The uniaxial stress of La2I3Cl3 (Amm2) is to reach -0.75 GPa, within 0.07 GPa, by choice of the strain along [100] under uniaxial stress. Runs use optB88-vdW in CP2K. Calculations can be run at -1.5, -0.75, +0.75 and +1.5 % only.

The search starts at -0.75 %, with a result of -0.35 GPa.

So far the result is too high, and because more stretching needs more tensile stress, the search moves to -1.5 %: -0.75 GPa.

The result is within the tolerance, and the search stops.